Exercise: at which biaxial strain in the (001) plane does the density of ZrTi3Si8 (C222) reach 4.187 g/cm³, within 0.005 g/cm³? We answer this with calculations using PBE in VASP. Only the following settings can be computed: 0, +0.5, +1 and +1.5 %.

At 0 %, the first calculation gives 4.290 g/cm³. We have a value that is too high. It is known that stretching a crystal usually lowers its density. This points to +0.5 % as the next setting. That run gives 4.255 g/cm³. The last two runs define a straight line. On it, the target lies at roughly +1.47 %. The closest setting we can use is +1.5 %, which gives 4.185 g/cm³. This meets the target of 4.187 g/cm³ within the tolerance. The search took three runs.